Goal: a longitudinal speed of sound of 4.045 km/s, within 0.090 km/s. Candidates: 10 crystals that contain tin. Method: MACE-MPA-0 in MACE, one candidate per run. Here is the mean nearest-neighbour distance for each candidate, taken from earlier calculations.

```
candidate,structure,mean nearest-neighbour distance (Å)
Ir3SnO8,Immm,2.00
CaCu2SnSe4,I-42m,2.53
NaSn2BiO6,R3,2.13
ZnCdSn2Sb4,Aem2,2.72
Zr3Sn3N8,R3,2.08
ZrSiSn2O8,Cmm2,1.92
GeSnPb3C3,Pmm2,2.33
Mg8Si2GeSn,I4/mmm,2.79
Ba2SnPbO6,P4/mmm,2.28
GeSn2C,P3m1,2.34
```

We use a trend from earlier results. In crystals that contain tin, the longitudinal speed of sound is mostly lower when the mean nearest-neighbour distance is larger.

First candidate: ZrSiSn2O8. Result: 7.536 km/s. The result is above the target. Next: a crystal with a larger mean nearest-neighbour distance, namely ZnCdSn2Sb4 (2.72 Å). Result: 3.144 km/s. A straight line through the last two results reaches the target at a mean nearest-neighbour distance near 2.56 Å. The closest candidate still left is CaCu2SnSe4 (2.53 Å), which gives 3.537 km/s. A straight line through the last two results puts the target at a mean nearest-neighbour distance of about 2.28 Å. Of the remaining candidates, Ba2SnPbO6 comes nearest (2.28 Å). It gives 5.183 km/s. Since the result is too high, we choose a crystal with a larger mean nearest-neighbour distance. This is GeSn2C, at 2.34 Å. Its result is 4.016 km/s. So the search ends with this crystal, close enough to 4.045 km/s.